Goal: find the pressure at which K2SiF6 (Fm-3m) has a band gap of 10.97 eV within 0.06 eV, using HSE06@PBE calculations in GPAW. All crystal structures had been relaxed with PBEsol before these calculations. At settings other than 0, 3, 6, 9 and 12 GPa, no runs can be done.

Starting at 0 GPa yields 9.80 eV. Starting from an extreme setting gave a value that was too low. That leaves settings on one side only, and 3 GPa comes next, with a result of 10.40 eV. From the last two results, a straight line suggests roughly 5.9 GPa. The nearest choice is 6 GPa, which gives 10.79 eV. Moving further in the same direction, a run at 12 GPa yields 11.35 eV. Following a straight line through the last two runs leads to about 7.9 GPa. At 9 GPa, nearest to that, the result is 11.10 eV. The search ends without a match. Results for 6 GPa and 9 GPa, which are neighbours among the available settings, lie on either side of 10.97 eV, yet both fall outside the tolerance. The nearer one is 9 GPa, with 11.10 eV. Linear interpolation puts the target at roughly 7.7 GPa.